The aim of this search is the pressure that brings the band gap of GaInN2 (P3m1) to 0.31 eV within 0.01 eV. All runs use PBEsol in FLEUR. My runs are restricted to 0, 3, 6 and 9 GPa.

At 6 GPa I get 0.43 eV. The result lies above the target. To find out which way to go, I added a run at 3 GPa, with a result of 0.38 eV.

From a straight line through the two most recent points, the target should be near -1.2 GPa. Running at 0 GPa, the closest available setting, gives 0.31 eV. This meets the target within the tolerance, so I concluded the search after three runs.